The goal is to find the biaxial strain in the (0001) plane at which the minimum direct gap of Mo4Se7S (P3m1) comes to 0.976 eV, give or take 0.008 eV. The tool for this is PBE+D3(BJ), run in GPAW. The calculations could be run only at -1.5, -1, -0.5 and 0 %.

At -0.5 %, the first calculation yields 1.033 eV. Too high, then. One point alone does not reveal the direction, so the next run is at -1 %. It returns 1.089 eV.

A straight line through the last two runs reaches the target at about +0.01 %. The nearest available setting is 0 %, which gives 0.980 eV. This result is close enough to the target of 0.976 eV. The search is over after three runs.

Here are all the runs, in the order they were carried out.

| strain (%) | minimum direct gap (eV) |
|---|---|
| -0.5 | 1.033 |
| -1 | 1.089 |
| 0 | 0.980 |